# Finding the right share of S replaced by Se for the band gap of Li2SO4 (P2_1/c)

We looked for the share of S replaced by Se that brings the band gap of Li2SO4 (P2_1/c) to 5.034 eV, with a tolerance of 0.020 eV, using r2SCAN in VASP 6.6.1. Our choice was restricted to the settings we could actually run, which were 0, 25, 50, 75 and 100 %.

We started at 25 % and got 5.579 eV. The result is too high. With only one point the direction is unclear, so we checked 50 % as well: 5.261 eV. A straight line through the last two runs reaches the target at about 68 %. The nearest setting we can use is 75 %, and it gives 5.083 eV. The last step went the right way but not far enough, so we went on to 100 %. It gives 5.030 eV. That lies within the tolerance of the target, so no more runs are needed. If we interpolate between our runs, the value would be exactly 5.034 eV at roughly 98.1 %.